The target is a maximum zone-centre phonon frequency without LO shift of 316.71 cm⁻¹, within 20.00 cm⁻¹, among 10 crystals of three elements. The maximum zone-centre phonon frequency without LO shift is obtained for one candidate at a time from PBEsol calculations in VASP 6.6.1.

The following table lists the volume per atom of the candidates, taken from earlier calculations.

```
candidate,volume per atom (Å³)
MgHg3O4 (Pmmm),13.296
LiCu7O4 (C2/m),12.527
ZrCoAs (half-Heusler),16.003
HfGeN2 (P4/mmm),11.537
ScAl2N3 (P6_3mc),11.665
LaIn2N3 (P-3m1),14.255
TaNbMo2 (Cmm2),16.365
Sn2SbI (P-6m2),32.724
BaTiO3 (R3m),12.856
Sn2PbSe3 (P-3m1),26.968
```

Among crystals of three elements, a larger volume per atom has mostly gone with a lower maximum zone-centre phonon frequency without LO shift in earlier results, and the search makes use of this. The first crystal calculated is Sn2PbSe3, with the result 157.71 cm⁻¹. As the value falls short of the target, the next candidate is chosen with a smaller volume per atom. This is TaNbMo2 (16.365 Å³), which yields 246.25 cm⁻¹. Since the value is too low, a candidate with a smaller volume per atom follows, namely LaIn2N3 with 14.255 Å³. The calculation gives 522.54 cm⁻¹. A straight line through the last two results puts the target at a volume per atom of about 15.827 Å³. ZrCoAs comes nearest among those left, at 16.003 Å³. It gives 258.06 cm⁻¹. The search ends here without a match. Taken together with the guiding rule, the results so far place the volume per atom of the wanted crystal between 14.255 Å³ and 16.003 Å³, yet none of the untried candidates falls in this interval. The closest result, obtained after four runs, was that of ZrCoAs, at 258.06 cm⁻¹.